The share of O replaced by F at which the lattice parameter c of ZrO2 (I4_1/amd) equals 9.9697 Å, to within 0.0400 Å, is found by calculations in the unnamed plane-wave code with r2SCAN. Runs can be carried out at 0, 5, 12.5 and 25 % and at no other setting.

First run: 12.5 %, result 10.5167 Å. The value is too high, and the direction is not yet known. A second run at 25 % gives 9.9621 Å. This meets the target 9.9697 Å within the tolerance. The search ends, having taken two runs.